The electron affinity across films that contain aluminium and the choice of a candidate

The task is to identify, among 15 films that contain aluminium, a crystal whose electron affinity equals 3.83 eV within 0.06 eV. Calculations are performed with r2SCAN in GPAW 26.7.0 for one candidate at a time.

The table below gives, for each candidate, the band gap obtained in earlier calculations.

| candidate | crystal structure | film | band gap (eV) |
|---|---|---|---|
| Al2InP3(100) | Imm2 | 4.0 Å | 2.531 |
| YSc2AlInN5(010) | Imm2 | 9.2 Å | 1.356 |
| Al2InBi2As(010) | Cm | 4.5 Å | 1.519 |
| AlTlAsP(11-20) | P3m1 | 8.2 Å | 1.242 |
| AlInAs2(11-20) | P3m1 | 10.4 Å | 1.538 |
| Al2InN3(110) | Cmc2_1 | 4.9 Å | 1.325 |
| GaAlSb2(010) | Pmc2_1 | 15.0 Å | 0.878 |
| AlCuS2(110) | I-42d | 7.4 Å | 2.077 |
| AlPO4(110) | C222_1 | 10.2 Å | 5.960 |
| Al3AsPN(010) | Imm2 | 3.7 Å | 1.619 |
| Al2InAs3(11-20) | P3m1 | 8.2 Å | 1.532 |
| MgAl2C2(10-11) | P-3m1 | 10.5 Å | 1.896 |
| AlGa2As3(010) | Imm2 | 12.1 Å | 1.276 |
| Al3As2P(010) | Imm2 | 11.9 Å | 1.471 |
| AlGa2Sb3(100) | I-4m2 | 4.4 Å | 1.282 |

Since earlier results for films that contain aluminium show a smaller electron affinity mostly accompanying a larger band gap, this relation serves as a guide in the search.

The search starts with AlGa2Sb3(100), whose electron affinity is calculated to be 3.91 eV. To bring the value down toward the target, a crystal with a larger band gap is chosen next: Al3As2P(010), at 1.471 eV, which gives 4.24 eV. For Al3As2P(010) the result departs from the target instead of approaching it, so the band gap cannot be all that matters. The search goes on from here. Because the last result is too high, we move to MgAl2C2(10-11), whose band gap of 1.896 eV is larger. The calculation yields 1.75 eV. By a straight line through the last two results, the target lies near a band gap of 1.541 eV. AlInAs2(11-20) comes closest among the rest (1.538 eV) and gives 3.86 eV. The search thus ends with AlInAs2(11-20), whose value of 3.86 eV meets the target within the tolerance. It took four runs.